### Silver-doped crystals: screening by substitution energy

Goal: which of 14 silver-doped crystals has a substitution energy of 1.92 eV, within 0.10 eV? Substitution energy calculated one candidate at a time, with r2SCAN in VASP 6.6.1.

Below is the distance to the site's neighbours for every candidate, taken from earlier calculations.

```
candidate   crystal structure                      defect  mean distance to neighbours (Å)
BaPd2             cubic Laves  Ag-doped, cell of 24 atoms                            2.837
SrMg2Sb2                P-3m1  Ag-doped, cell of 30 atoms                            2.893
CaCdAu2               Heusler  Ag-doped, cell of 32 atoms                            3.046
ScAuSi                  P-6m2  Ag-doped, cell of 24 atoms                            2.514
La4Pb3                  I-43d  Ag-doped, cell of 28 atoms                            3.430
ZnPd6Pb                P4/mmm  Ag-doped, cell of 32 atoms                            2.821
ZnCd3Se2S2               P3m1  Ag-doped, cell of 32 atoms                            2.599
MoN                    P6_3mc  Ag-doped, cell of 32 atoms                            2.322
CdAs2                  I4_122  Ag-doped, cell of 24 atoms                            2.660
TaNbRu6                P4/mmm  Ag-doped, cell of 32 atoms                            2.790
RuSi                CsCl type  Ag-doped, cell of 32 atoms                            2.603
CdSiAs2                 I-42d  Ag-doped, cell of 32 atoms                            2.584
YMg                 CsCl type  Ag-doped, cell of 32 atoms                            3.116
Mg3MoN4                Pmn2_1  Ag-doped, cell of 32 atoms                            2.258
```

Earlier results on silver-doped crystals: as the distance to the site's neighbours rises, the substitution energy mostly falls. A larger distance to the site's neighbours usually means a lower substitution energy. This guides which candidate to try.

Ag-doped BaPd2 first. Result: 0.82 eV. Too low a result points to a smaller distance to the site's neighbours, and Ag-doped ZnCd3Se2S2, at 2.599 Å, is calculated next, yielding 1.97 eV. The crystal we looked for is found. The search ends.